Our goal: tune the number of layers until the minimum direct gap of GeBiTe3 (P-31m) comes to 1.3 eV, to within 0.1 eV. Each run is an LDA calculation done in CP2K. Before any of this, the structures had already been relaxed with r2SCAN+D3(BJ). The list of possible settings is short: 1, 2, 3 and 4 layers. Nothing outside that list can be run.

At 3 layers, our first calculation comes out at 0.6 eV. That is too low, and from one run we can't tell which way to go. So we try 4 layers as well, which gives 0.5 eV. Wrong direction. We turn around and try 2 layers, which gives 0.9 eV. We moved in the right direction but fell short. The next run is further on, at 1 layer, and gives 1.3 eV. This result is close enough to the target of 1.3 eV, which ends the search.